Goal: pick, from 16 crystals that contain gold, a crystal with a maximum zone-centre phonon frequency without LO shift of 155.49 cm⁻¹ within 20.00 cm⁻¹. The maximum zone-centre phonon frequency without LO shift comes from SevenNet-l3i5 runs in SevenNet, one candidate at a time.

The following table gives the mean nearest-neighbour distance of the candidates, taken from earlier calculations.

| candidate | structure | mean nearest-neighbour distance (Å) |
|---|---|---|
| Ni4CuAuSn2 | Amm2 | 2.6027 |
| LaAuPb | P6_3mc | 3.0148 |
| LaAlAu | P6_3/mmc | 2.8825 |
| Zr4Ti4Ag3Au | I4mm | 2.8737 |
| Li2Zn2AgAu | P-6m2 | 2.6089 |
| Fe3Ni8Au | Pmmm | 2.4849 |
| Li2Au3H6 | C2/m | 1.7637 |
| Mg3Au8Pd | P-4m2 | 2.8209 |
| In2AuSn | P3m1 | 2.9814 |
| InAuO | P4/mmm | 2.3368 |
| In3AuAs3P | Amm2 | 2.5559 |
| Cu6AuSn | P4/mmm | 2.6856 |
| AgAu2Pd | P-6m2 | 2.8760 |
| AlAuO3 | C2/c | 1.9563 |
| Ta6AuPd | Pm-3 | 2.6840 |
| AuSn | NiAs type | 2.9043 |

The choice draws on earlier results for crystals that contain gold: where the mean nearest-neighbour distance is larger, the maximum zone-centre phonon frequency without LO shift is mostly lower.

1. Starting with Zr4Ti4Ag3Au, we obtain 220.23 cm⁻¹.
2. To bring the value down, we pick a crystal with a larger mean nearest-neighbour distance, AuSn at 2.9043 Å. It gives 109.06 cm⁻¹.
3. To raise the value, we pick a crystal with a smaller mean nearest-neighbour distance, AgAu2Pd at 2.8760 Å. It gives 165.02 cm⁻¹.

This crystal fits the target of 155.49 cm⁻¹, and the search stops here.